# Finding the biaxial strain in the (001) plane at which Ti2Al5W (Pmm2) reaches a wanted volume per atom

Using VASP 6.6.1 with PBEsol, we search for the biaxial strain in the (001) plane at which the volume per atom of Ti2Al5W (Pmm2) equals 15.661 Å³, allowing 0.030 Å³. Runs can be performed at -2, -1, 0, +1 and +2 %, but not at any intermediate setting.

We start at 0 %, which gives 15.385 Å³.

Because stretching a crystal usually gives it more volume, a value that is too low points toward +2 %. That run gives 15.669 Å³.

This is within the tolerance, so the search ends here after two runs.

Between the calculated points, a value of exactly 15.661 Å³ corresponds to about +1.94 %.